### Finding a crystal with a set ionisation energy among films with (100) faces that contain oxygen

Goal: find among 11 films with (100) faces that contain oxygen a crystal whose ionisation energy is 3.80 eV, within 0.20 eV. Each candidate was calculated separately with r2SCAN in the unnamed code. Earlier calculations had given the mean nearest-neighbour distance for every candidate, as shown in the following table.

```
candidate         crystal structure    film  mean nearest-neighbour distance (Å)
Sr2ZrTiO6(100)                 I4/m   8.4 Å                                 2.05
LaZnPO(100)                  P4/nmm  10.0 Å                                 2.35
KAg2AsO4(100)                 I-42m  14.7 Å                                 1.97
LaBiTeO2(100)                  I4mm   6.1 Å                                 2.45
Ba2Sr2P2O(100)               I4/mmm  12.1 Å                                 2.77
CO2(100)                   P4_12_12   6.0 Å                                 1.29
BaSrCa2Sb2O(100)               I4mm   9.6 Å                                 2.74
HgSO4(100)                   Pmn2_1  13.1 Å                                 1.61
GaCuO2(100)                  Pna2_1  13.3 Å                                 1.85
CuBiTeO(100)                 P4/nmm   4.0 Å                                 2.26
SrZnO2(100)                    Pnma  14.5 Å                                 2.06
```

Earlier results for films with (100) faces that contain oxygen showed that those with a larger mean nearest-neighbour distance mostly have a lower ionisation energy. This guided the choice of candidates.

For CO2(100), the first candidate, the result was 8.98 eV.

The value was above the target. We moved to a larger mean nearest-neighbour distance and took LaZnPO(100) (2.35 Å), which gave 3.96 eV.

This was the crystal we were looking for, so the search ended after two runs.